Target: an effective electron mass of 0.17 mₑ, within 0.01 mₑ, among 16 crystals that contain mercury. Candidates are run one by one with r2SCAN in the unnamed code. The table lists the band gap of every candidate, taken from earlier calculations.

```
candidate     structure  band gap (eV)
Zn3HgSeS3          P3m1           1.26
Zn2Cd2HgS5          R3m           1.05
Zn2CdHgSe4          R3m           0.52
CdHg2S3          Cmc2_1           0.43
ZnCdHgO3           C2/m           0.70
CaHgSO           P6_3mc           1.16
MgZn4HgSe2S4         Cm           1.54
SrHgO2             Pnma           0.78
BaHgSe2            R-3m           2.19
Cd3Hg2SeS4        I-4m2           0.50
Zn3Hg3Se2S4        P3m1           0.63
Mg2Cd2HgTe5         R3m           0.91
HgPbS2            P-4m2           0.76
ZnCd4HgSe5S          P1           0.89
Cd3HgTe3S           R3m           0.73
Zn2HgTe3             P1           0.50
```

The choice is guided by earlier results for crystals that contain mercury: where the band gap is larger, the effective electron mass is mostly larger as well.

The first candidate is Zn3HgSeS3. Its effective electron mass comes out at 0.14 mₑ.

To bring the value up, MgZn4HgSe2S4 follows, whose band gap of 1.54 eV is larger. Result: 0.17 mₑ.

With this result the search is complete: this crystal meets 0.17 mₑ.